**Ni3Cu3Sn2 (Pm): the lattice parameter c as a function of the pressure**

The aim is to find the pressure at which Ni3Cu3Sn2 (Pm) has a lattice parameter c of 5.38 Å, to within 0.01 Å. Each run uses revPBE in SIESTA. Calculations are available only at 0, 3, 6 and 9 GPa.

The first run, at 0 GPa, gives 5.46 Å. The value so far is too high. Since pressure usually shortens the lattice parameters, the next setting is 6 GPa. It gives 5.38 Å. This meets the tolerance. The search is complete.